Searching films with (0001) faces for a target work function

The question is which of 13 films with (0001) faces has a work function of 4.63 eV within 0.05 eV. To answer it, we calculate the work function with LDA in VASP 6.6.1, taking the candidates one by one.

Each candidate's mean nearest-neighbour distance is already available from earlier calculations, and the table below sets these values out.

```
candidate,crystal structure,film,mean nearest-neighbour distance (Å)
Ge(0001),hcp,12.5 Å,2.8905
AlIn2Ni2(0001),–,"10 Å, Al at the surface",2.4871
Ti3Pb(0001),P6_3/mmc,7.0 Å,2.8165
In3Ni2(0001),P-3m1,15.7 Å,2.5976
Ti3AgS3(0001),P6_3/mmc,11.2 Å,2.3818
FeNi(0001),–,"8 Å, Fe at the surface",2.4116
AlCoW(0001),P3_112,8.5 Å,2.4732
TaSi(0001),P6_3/mmc,14.8 Å,2.4434
Ti(0001),hcp,20.4 Å,2.7476
NiCu(0001),–,"8 Å, Cu at the surface",2.4188
Te(0001),P3_121,4.0 Å,2.5926
LaLu2Sc(0001),–,"8 Å, Lu at the surface",3.2272
Mg3In3Sn2(0001),–,"10 Å, In at the surface",3.0485
```

Within films with (0001) faces, earlier results show that a smaller work function is mostly found together with a larger mean nearest-neighbour distance, and we let this guide the choice.

For the first candidate, Ti3Pb(0001), the work function comes to 4.44 eV. To raise the result, a candidate with a smaller mean nearest-neighbour distance is selected: Ti(0001) (2.7476 Å), giving 4.66 eV. This crystal thus meets the target of 4.63 eV within the tolerance, and the search is complete after two runs.